Finding the strain along [111] under uniaxial stress at which Ba2ZrSnO6 (Fm-3m) reaches a target band gap

The question here is at which strain along [111] under uniaxial stress the band gap of Ba2ZrSnO6 (Fm-3m) reaches 3.81 eV, within 0.01 eV, and we answer it with RPBE calculations in VASP 6.6.1. All crystal structures had been relaxed with PBE before these calculations were run. What we have to work with is a fixed set of settings, namely -1.5, -0.75, 0, +0.75 and +1.5 %.

Beginning at 0 %, the result is 3.74 eV. That's below the target. Since one run can't tell us the direction, we add a run at -0.75 %, which gives 3.78 eV. From the last two runs, a straight line suggests about -1.31 %. So -1.5 % is next, being the nearest we have, and it comes out at 3.81 eV. So we have hit the target of 3.81 eV within the tolerance, and it took three runs in total.